The question is which biaxial strain in the (001) plane brings the maximum zone-centre phonon frequency without LO shift of TiGa (P4/mmm) to 269.07 cm⁻¹, within 0.30 cm⁻¹. It is answered by PET-MAD-S 1.6 calculations carried out with UPET. Runs are available at -2.4, -1.2, 0, +1.2 and +2.4 % and at no intermediate or further settings.

The first calculation is done at +1.2 % and gives 268.21 cm⁻¹. The first value is under the target. To find which way to go, -1.2 % is tried next, which gives 270.60 cm⁻¹. A linear estimate based on the last two runs gives +0.3 %. This is rounded to the nearest available setting, 0 %, which gives 269.01 cm⁻¹. The result is within the tolerance, which ends the search. In total, three runs were needed.

The following table gives every run described above, in the order performed.

```
strain (%)	max. phonon at Γ, no LO shift (cm⁻¹)
1.2	268.21
-1.2	270.60
0	269.01
```